### Finding the biaxial strain in the (010) plane at which Ni4Si3Ge (Pm) reached a chosen density

This search looked for the biaxial strain in the (010) plane that gave Ni4Si3Ge (Pm) a density of 6.49 g/cm³, within 0.01 g/cm³. The density was calculated with SevenNet-l3i5, using SevenNet 0.13.0. For this question, the available settings were -1.2, 0, +1.2 and +2.4 %, and each run used one of these values.

A first run was made at +2.4 %. It gave 6.44 g/cm³. At this point the value was too low. From physics, stretching a crystal usually lowers its density. Following this, 0 % was run next and gave 6.50 g/cm³. The result was within the tolerance, and the search ended here after two runs.